The question is at which share of K replaced by Rb the density of KF (rock salt) reaches 3.537 g/cm³, within 0.070 g/cm³. It is answered by PET-MAD-S 1.6+D3(BJ) calculations in UPET. Only the settings 0, 16.7, 66.7, 83.3 and 100 % can be used for the runs.

A starting run at 100 % yields 3.967 g/cm³.

Too high a value was returned by the first run, made at an extreme setting. This left settings on a single side, of which 66.7 % was taken next. It gave 3.562 g/cm³.

The target of 3.537 g/cm³ is met at 66.7 %, with 3.562 g/cm³. Two runs were needed.